This report covers a search for the biaxial strain in the (001) plane that gives ZnS (zinc blende) a band gap of 3.482 eV within 0.010 eV, based on GLLB-SC calculations in GPAW. The crystal structures were relaxed with PBEsol beforehand. Runs can only be made at the following settings: 0, +0.8, +1.6 and +2.4 %.

Starting at 0 %, the result is 3.742 eV.

Setting +1.6 % was chosen next. The first run, at the end of the available range, had given a value above the target, which leaves only settings on one side. The run with +1.6 % gives 3.562 eV.

A straight line through the last two runs reaches the target at about +2.31 %. The nearest available setting, +2.4 %, gives 3.478 eV.

That meets the target of 3.482 eV within the set tolerance, so no further runs are needed.